The target is a density of 4.80 g/cm³ within 0.07 g/cm³. Candidates are 13 crystals that contain scandium, calculated successively with SevenNet-0+D3(BJ) in SevenNet.

Already known for all candidates is the mean atomic mass, shown below.

```
candidate             mean atomic mass (u)
Y3ScAl4In4N12 (P3m1)                  43.6
ScCuS2 (P3m1)                         43.2
La2ScAlO6 (R-3)                       44.6
ScAl2GaO6 (Cm)                        26.5
YScInN3 (I4mm)                        48.5
ScInN2 (R-3m)                         46.9
ScAlGaInO6 (R3)                       35.2
Sc4Zr2TiO12 (R-3)                     31.7
LaScAl2O6 (R32)                       33.4
ScAl2Cu3O6 (C2/m)                     32.1
ScAl2GaO6 (R3)                        26.5
ScTaSi2O8 (I-4m2)                     34.2
SrLaScO4 (I4mm)                       47.9
```

Earlier results show that crystals that contain scandium with a higher mean atomic mass mostly have a higher density. The selection follows this trend.

The first candidate, ScAlGaInO6, gives 5.46 g/cm³. The value is too high. ScAl2GaO6 (Cm), with a lower mean atomic mass (26.5 u), gives 4.41 g/cm³. A straight line through the last two results puts the target at a mean atomic mass of about 29.7 u. Of the remaining candidates, Sc4Zr2TiO12 (31.7 u) comes nearest and gives 4.53 g/cm³. Too low. A higher mean atomic mass is needed, so ScTaSi2O8 (mean atomic mass 34.2 u) is calculated, giving 5.41 g/cm³. The linear estimate is a mean atomic mass of about 32.5 u. ScAl2Cu3O6, whose mean atomic mass is 32.1 u, comes nearest and gives 4.94 g/cm³. No untried candidate has a mean atomic mass between 31.7 u and 32.1 u, the interval implied by the results so far and by the rule guiding the search. The search therefore ends without a match. The closest result is 4.94 g/cm³, for ScAl2Cu3O6.